The task was to determine the pressure that brings the mean nearest-neighbour distance of Fe2BiP (P-6m2) to 2.436 Å within 0.003 Å. I used CHGNet 0.3.0 in the chgnet package for this. As it stands, we can compute results at 0, 2.5, 5 and 7.5 GPa and at no other settings.

I began at 5 GPa, which gave 2.398 Å. It is known that pressure usually brings the atoms closer together. As the value was too low, the next run used 2.5 GPa, and the result was 2.410 Å. The last step went the right way but not far enough, so I went further, to 0 GPa. It gave 2.436 Å. As this is within the tolerance, no further runs were needed. The search took three runs in total.

All runs referred to so far appear in the table below, in the sequence in which they were performed.

```
pressure (GPa)  mean nearest-neighbour distance (Å)
5                                             2.398
2.5                                           2.410
0                                             2.436
```